Which pressure gives Ta2C (CdI2 type) a mean nearest-neighbour distance of 2.182 Å, within 0.001 Å? Runs with PBE in Quantum ESPRESSO are used to find it. Runs are available only at 0, 3, 6 and 9 GPa.

The first setting is 0 GPa. It gives 2.196 Å. The last result was too high. The next setting was chosen on the side indicated by a known effect. That effect is that pressure usually brings the atoms closer together. With 6 GPa, the value is 2.182 Å. With 2.182 Å at 6 GPa, the search ends. It needed two runs.